For Sc3InN4 (C2/m), the biaxial strain in the (001) plane is sought at which its band gap comes to 0.956 eV, within 0.009 eV, by means of PBE calculations performed with VASP. Calculations are available only at -3, -2, -1 and 0 %, so the answer can be given only in terms of these settings.

At 0 %, the initial run produces 0.982 eV. The opening run used a setting at the limit of the range, and its value turned out to be too high. This left only one side of the range open, so the search moved on to -1 %, where the value was 0.972 eV. From a straight line through the last two results, the target should be reached at about -2.6 %, and the run at the nearest available setting, -3 %, yields 0.883 eV. The target is now enclosed by the runs at -3 % and -1 %, so the next calculation is made at -2 %, in between, and it returns 0.928 eV. At this point the search stops without success. The results for -2 % and -1 % enclose the target of 0.956 eV, yet these neighbouring settings both miss the tolerance. Of the two, -1 % comes closest with 0.972 eV, and a linear estimate between them puts the target at approximately -1.4 %.